Using PBEsol in Quantum ESPRESSO, we look for the biaxial strain in the (0001) plane at which GaBP2 (P3m1) reaches an in-plane stress of 2.47 GPa, allowing 0.50 GPa either way. The available settings are -2, -1, +1 and +2 %, and no others can be run.

Starting at +2 %, we get 4.83 GPa. We know that more stretching needs more tensile stress. With the current value too high, that points toward +1 %, which comes out at 2.53 GPa. The target of 2.47 GPa is met within the tolerance, and the search ends here.